### Setting the shear strain between [001] and [100] to hit a target minimum direct gap for SiGe9 (I-4m2)

I looked for the shear strain between [001] and [100] at which SiGe9 (I-4m2) has a minimum direct gap of 0.522 eV, within 0.008 eV. The runs used r2SCAN in VASP 6.6.1. All crystal structures come from an earlier relaxation with PBEsol. We can only run it at 0, +1.2, +2.4 and +3.6 %.

The starting point was +1.2 %, which gave 0.578 eV. That was above the target, and one run can't show the direction. A second run at +3.6 % gave 0.468 eV. A straight line through the two latest results hits the target near +2.4 %. The nearest setting is +2.4 %, and there the result was 0.521 eV. This lies within the tolerance of the target. The search took three runs.

Here are all the runs, in the order I made them.

| strain (%) | minimum direct gap (eV) |
|---|---|
| 1.2 | 0.578 |
| 3.6 | 0.468 |
| 2.4 | 0.521 |